For PtTeS (P6_3mc), the question is which number of layers yields a density of states near the Fermi level of 1.18 states/eV per atom within 0.03 states/eV per atom. Calculations with PBE+D3(BJ), carried out in GPAW, provide the answer. Calculations are available only at the following settings: 1, 2, 3 and 5 layers.

We begin at 3 layers, where the calculation yields 0.59 states/eV per atom.
That falls short of the target. To learn which way the value moves, a second run is made at 2 layers, yielding 0.74 states/eV per atom.
The direction was correct, though the step was not large enough. At 1 layer, further on, the value is 1.18 states/eV per atom.
This result, 1.18 states/eV per atom at 1 layer, is within the tolerance, so 1 layer is the answer.

All runs mentioned in this section appear in the table below, listed chronologically.

\begin{tabular}{lr}
\hline
layers & DOS within 0.2 eV of the Fermi level (states/eV per atom) \\
\hline
3 & 0.59 \\
2 & 0.74 \\
1 & 1.18 \\
\hline
\end{tabular}